One at a time, 11 crystals of space group Pmn2_1 are calculated with PBE in CP2K until one has a band gap of 0.8 eV, within 0.1 eV. Geometries come from an earlier relaxation with PBEsol.

Each candidate's mean atomic mass is known beforehand. The values are as follows.

```
candidate  mean atomic mass (u)
GaAl3N4                      26
HfSiO4                       45
TiTaO4                       49
TiSiO4                       23
ZrHfN                        95
SnSiO4                       35
TiNbO4                       34
ZrSiO4                       31
HfMoN                        96
HfTaCN                       96
Zn2TeSe                      84
```

For crystals of space group Pmn2_1, earlier results link a higher mean atomic mass with a smaller band gap in most cases. That trend steers the choice of candidate. The first candidate is HfMoN, with a band gap of 0.0 eV. That is too low, so next comes a crystal with a lower mean atomic mass: Zn2TeSe, at 84 u. It gives 0.9 eV. Having found the crystal that meets the target, the search stops after two runs.